The target is a Fermi velocity of 2.502 ×10⁵ m/s, within 0.060 ×10⁵ m/s. There are 9 crystals that contain manganese to choose from. Each is calculated in turn with LDA in VASP. Before these calculations, the structures had been relaxed with PBE. The table below gives the mean atomic mass of each candidate, which is already known.

<table>
<tr><th>candidate</th><th>structure</th><th>mean atomic mass (u)</th></tr>
<tr><td>Mn2CoPd</td><td>P4/mmm</td><td>68.8</td></tr>
<tr><td>MnNiTeSe</td><td>P3m1</td><td>80.1</td></tr>
<tr><td>MnFe2</td><td>CdI2 type</td><td>55.5</td></tr>
<tr><td>TaMn</td><td>Cmmm</td><td>117.9</td></tr>
<tr><td>MnCoCuPd</td><td>Pmm2</td><td>71.0</td></tr>
<tr><td>MnCoNi2</td><td>F-43m</td><td>57.8</td></tr>
<tr><td>MnCoPdPt</td><td>Pmm2</td><td>103.8</td></tr>
<tr><td>MnAu2</td><td>I4/mmm</td><td>149.6</td></tr>
<tr><td>MnFeTe2</td><td>P-3m1</td><td>91.5</td></tr>
</table>

For crystals that contain manganese, earlier results link the mean atomic mass and the Fermi velocity. A higher mean atomic mass mostly means a higher Fermi velocity. The choice of candidates follows this rule.

First, MnAu2 is calculated. The result is 7.296 ×10⁵ m/s. Since the value is too high, we move to a lower mean atomic mass. The candidate is MnCoNi2 (57.8 u), which gives 1.363 ×10⁵ m/s. A straight line through the last two results puts the target at a mean atomic mass of about 75.4 u. Of the candidates left, MnCoCuPd comes nearest, with 71.0 u. It gives 2.557 ×10⁵ m/s. This crystal meets the target. The search took three runs.